Which of 13 crystals of space group R3m that contain sulfur has an effective hole mass of 0.19 mₑ, within 0.02 mₑ? To find out, we run PBE+D3(BJ) calculations in VASP 6.6.1, one candidate per run.

We can write down the minimum direct gap for each candidate, since earlier calculations already give it:

| candidate | minimum direct gap (eV) |
|---|---|
| MoS2 | 1.77 |
| Sc3InSe3S3 | 1.66 |
| Sb2Te2S | 0.44 |
| Bi3SbS6 | 0.44 |
| Mo2SeS3 | 1.33 |
| Ga2In2Se3S | 0.39 |
| ZnIn2S4 | 0.30 |
| WMoS4 | 1.56 |
| Sb3AsTe5S | 0.32 |
| La4Te3S3 | 0.96 |
| InBi3Se3S3 | 0.46 |
| MoSeS | 1.67 |
| Al2SeS | 2.45 |

Here is what guides the choice: among crystals of space group R3m that contain sulfur, a larger minimum direct gap mostly goes with a larger effective hole mass, going by earlier results. We start with Mo2SeS3, whose effective hole mass comes out as 0.74 mₑ. The value is too high. A crystal with a smaller minimum direct gap is taken next, Sb2Te2S (0.44 eV), and gives 0.18 mₑ. This is the crystal that meets 0.19 mₑ, and we stop.